Share of Sn replaced by Ga required for a target density in BaSn5 (P6/mmm)

The aim is to find the share of Sn replaced by Ga at which the density of BaSn5 (P6/mmm) reaches 5.93 g/cm³, within 0.03 g/cm³. This is determined from SevenNet-0 calculations in SevenNet 0.13.0. The available settings are limited to 0, 20, 60, 80 and 100 %.

The initial run is at 0 %. It gives 6.51 g/cm³. The first run used the setting at one end of the range. Its value was too high. Only settings on one side are left, so 20 % is next. It gives 6.35 g/cm³. The linear estimate from the last two runs is about 72 %. The closest setting that can be run is 80 %, and it gives 5.93 g/cm³. The value falls inside the tolerance, which ends the search.